At which strain along [110] under uniaxial stress does the density of TiNbN2 (P4/mmm) reach 6.866 g/cm³, within 0.005 g/cm³? Calculations with rev-vdW-DF2 in VASP answer this. We can compute the crystal only at -1, -0.5, 0, +0.5 and +1 %.

A first calculation at +0.5 % yields 6.797 g/cm³. So far the result is too low, and physics points the way: stretching a crystal usually lowers its density. The search therefore tries 0 % and obtains 6.821 g/cm³. A straight line through the last two runs reaches the target at about -0.94 %. The nearest available setting is -1 %, and it gives 6.867 g/cm³. This one is within the tolerance, and the search finishes.

For reference, the table gathers all of these runs in the order they happened.

```
strain (%),density (g/cm³)
0.5,6.797
0,6.821
-1,6.867
```